## Finding the pressure that gives Sr2NbBiO6 (I4/m) a target minimum direct gap

You vary the pressure for Sr2NbBiO6 (I4/m) until its minimum direct gap comes to 2.57 eV within 0.01 eV. The calculations run in VASP with mBJ. Before these calculations, another method, PBEsol, relaxed the structures. You can run the calculation only at 0, 2.5, 5 and 7.5 GPa.

You start at 2.5 GPa and obtain 2.62 eV.

This lies too high. To learn which way the value moves, a second run at 7.5 GPa follows, giving 2.52 eV.

Drawing a straight line through the last two results puts the target near 5.0 GPa. The run at 5 GPa, the nearest setting, gives 2.57 eV.

That meets the target within the tolerance. The search ends here, after three runs.